The target is a mean nearest-neighbour distance of 2.1070 Å (within 0.0040 Å) for LiCuPbN2 (P-4m2). Calculations with PBEsol in Quantum ESPRESSO locate the required pressure. We considered exclusively the values 0, 4, 8 and 12 GPa.

The first run, at 4 GPa, gives 2.1521 Å. The value so far is too high. Since pressure usually brings the atoms closer together, the next run uses 8 GPa and gives 2.1274 Å. Linear estimation from the last two points suggests about 11.3 GPa, so 12 GPa is run next, yielding 2.1056 Å. Agreement with the target of 2.1070 Å is within the tolerance, which concludes the search after three runs.